At what pressure does W3MoTe8 (Pm) have a volume per atom of 24.31 Å³, within 0.04 Å³? Calculations with PBE+D3(BJ) in VASP 6.6.1 answer this. Calculations are available only at the following settings: 0, 0.5, 1, 1.5 and 2 GPa.

At 2 GPa, the starting point, the result is 23.70 Å³. At this point the value is too low. From physics, pressure lowers the volume per atom, so 1 GPa comes next, with a result of 24.10 Å³. A straight line through the last two runs reaches the target at about 0.48 GPa. The nearest available setting is 0.5 GPa, which gives 24.33 Å³. The search is complete after three runs, since the result lies within the tolerance.